The question is simple: for which pressure does the density of Pb3Te2Se (P-3m1) come to 8.430 g/cm³, within a margin of 0.030 g/cm³? Calculations with PBE in Quantum ESPRESSO supply the answer. The calculations can only be run at a fixed set of settings, however: 0, 1, 2 and 3 GPa.

Starting at 0 GPa, we obtain 7.909 g/cm³. At this point the value is too low. It is well established that pressure raises the density, so 2 GPa is the sensible next step. It gives 8.266 g/cm³. The linear estimate from the two latest runs is about 2.9 GPa. Running at 3 GPa, the nearest possible setting, gives 8.427 g/cm³. This falls within the tolerance of the target, and the search ends after three runs.